This search looks for the share of S replaced by Te that brings the mean nearest-neighbour distance of ZrHf3Se3S5 (Cm) to 2.711 Å within 0.009 Å. All runs use r2SCAN+D3(BJ) in the unnamed code. Runs are possible at 0, 20, 60, 80 and 100 % only, so the answer has to be one of these settings.

The first run, at 60 %, gives 2.656 Å.

The result lies below the target. To find out which way to move, the next run is made at 80 %, which gives 2.706 Å.

That result lies close enough to 2.711 Å, so no further run is needed.